The search concerns 9 crystals that contain silicon, of which one with a mean nearest-neighbour distance of 1.72 Å (within 0.02 Å) is wanted. Each mean nearest-neighbour distance is calculated separately with LDA in SIESTA.

Each candidate is listed below with its mean atomic mass, known in advance.

```
candidate  structure  mean atomic mass (u)
NbSiC2        P6_3mc                  36.3
MoSiC2         P-4m2                  37.0
AlSiPS          P3m1                  29.5
W2Si3C5        I-4m2                  51.2
W2Si           P-31m                 131.9
Ti2SiGeO8      I-4m2                  27.0
CoPdSiGe        P4mm                  66.5
SiGeO4          Cmmm                  27.5
Cd2SiGeO6         R3                  42.2
```

Earlier results for crystals that contain silicon show that a higher mean atomic mass mostly goes with a larger mean nearest-neighbour distance. This is used to guide the choice.

1. The first candidate is SiGeO4, for which a mean nearest-neighbour distance of 1.80 Å is obtained.
2. Too high a value is obtained, so the search moves to a lower mean atomic mass. For Ti2SiGeO8, with 27.0 u, the result is 1.73 Å.

With this result, the search is concluded. This crystal meets the target.